Adjustment of the shortest interatomic distance of Ge (diamond) by variation of the isotropic strain

The shortest interatomic distance of Ge (diamond) is to be brought to 2.50 Å, within 0.01 Å, by choice of the isotropic strain. Runs at several settings are calculated with PBE in the unnamed plane-wave code. No settings other than -5.25, -4.93, -0.37 and 0 % are accessible for the runs.

The search is started at -4.93 %, where 2.37 Å results.

Because stretching the lattice lengthens the bonds, a value that is too low indicates on which side the next setting should lie. The setting 0 % was taken and yielded 2.50 Å. The result lies close enough to the target, and no further runs are needed. In total, two runs were made.